The goal is the share of Se replaced by S at which NbMoSe4 (single layer) has a formation energy of -1.00 eV/atom, to within 0.02 eV/atom. Each run uses optB88-vdW in CP2K. Runs are possible only at 0, 25, 50, 75 and 100 %.

The first run, at 100 %, gives -1.10 eV/atom. The result is too low, and the first run sat at the edge of the range. So only one direction is left. Running 75 % gives -1.00 eV/atom. That is within the tolerance, so no further run is needed. Total: two runs.